At what biaxial strain in the (0001) plane does Mg3ZnO4 (R-3m) have a minimum direct gap of 3.275 eV, within 0.009 eV? Calculations with PBE in CP2K 2026.2 answer this. Runs exist for -3, -2, -1 and 0 % only.

Starting at 0 % yields 3.147 eV. Too low a value at the very first setting, which lies at one end of the range, leaves settings on one side only. Of these, -1 % is tried next and gives 3.215 eV. On a straight line through the previous two results the target falls at about -1.9 %. Running at -2 %, the nearest setting, gives 3.277 eV. With that, the result lies within the tolerance, and the search stops after three runs.